## The net spin moment per atom of crystals that contain ruthenium: a screening study

Here the question is which of 9 crystals that contain ruthenium reaches a net spin moment per atom of 0.906 μB, give or take 0.030 μB. The net spin moment per atom is computed for one candidate at a time, with PBE in Quantum ESPRESSO 7.5. For each candidate, the density of states near the Fermi level is available from earlier calculations:

<table>
<tr><th>candidate</th><th>structure</th><th>DOS within 0.2 eV of the Fermi level (states/eV per atom)</th></tr>
<tr><td>GaNi2Ru</td><td>Heusler</td><td>1.4</td></tr>
<tr><td>FeCo3Ni3Ru</td><td>P-4m2</td><td>1.1</td></tr>
<tr><td>BaSrHfRuO6</td><td>F-43m</td><td>0.3</td></tr>
<tr><td>Al2RuBiO6</td><td>R3</td><td>0.4</td></tr>
<tr><td>La2AlRuO6</td><td>C2/m</td><td>0.5</td></tr>
<tr><td>NiCu2Ru</td><td>P4/mmm</td><td>1.4</td></tr>
<tr><td>Ba2TaRuO6</td><td>Fm-3m</td><td>0.3</td></tr>
<tr><td>BaSrRuSnO6</td><td>I-4</td><td>0.4</td></tr>
<tr><td>Co3Ni3RuGe</td><td>R3</td><td>1.2</td></tr>
</table>

For crystals that contain ruthenium, earlier results suggest that the net spin moment per atom is mostly larger where the density of states near the Fermi level is higher. We use this as a guide. The search begins with BaSrRuSnO6, for which the net spin moment per atom is 0.200 μB. This is too low, so we move to a crystal with a higher density of states near the Fermi level: Co3Ni3RuGe, with 1.2 states/eV per atom. It gives 0.900 μB. This matches the target of 0.906 μB within the tolerance, so this crystal is the one we were looking for, found after two runs.